Here, 13 crystals of space group I-42d are candidates. One of them should have a band gap of 4.6 eV, within 0.2 eV. The candidates are calculated one by one with PBE, using GPAW. The crystal structures were relaxed beforehand with PBEsol. This is a different method. Known values of mean atomic mass are given for all candidates in the following table.

```
candidate  mean atomic mass (u)
Si2GeN4                    26.4
MgHfAs2                    88.2
InAlN2                     42.5
SiSe2                      62.0
WSiC2                      59.0
NaPN2                      20.5
SiO2                       20.0
BeSnP2                     47.4
GaAgSe2                    83.9
InAgS2                     71.7
TiS2                       37.3
SnSe2                      92.2
AlCuSe2                    62.1
```

Among crystals of space group I-42d, a higher mean atomic mass has mostly been found together with a smaller band gap. The choice of candidates is guided by this.

The search begins with InAlN2. It gives 1.5 eV. The value is too low. The next candidate, SiO2, has a lower mean atomic mass (20.0 u). For it, 6.7 eV is obtained. By a linear estimate, a mean atomic mass of about 29.1 u is needed. The closest remaining candidate is Si2GeN4 (26.4 u). The result is 3.3 eV. From a straight line through the last two results, about 24.0 u is expected for the mean atomic mass. NaPN2 is nearest among those left, with 20.5 u. It gives 4.7 eV. This crystal is accordingly the one looked for, and no further crystals are examined.